Finding the right share of Ni replaced by Pt for a chosen lattice parameter a in ScNi (CsCl type)

We look for the share of Ni replaced by Pt that gives ScNi (CsCl type) a lattice parameter a of 4.6074 Å, within 0.0100 Å. Each run is a PBEsol calculation in VASP 6.6.1. Runs were possible at a fixed set of settings only. These were 0, 33.3, 66.7 and 100 %.

We start at 66.7 %. The result is 4.5500 Å. This falls short of the target. A single run cannot show the trend, so we test 100 %. It gives 4.6127 Å. This is close enough to the target of 4.6074 Å. The search stops after two runs.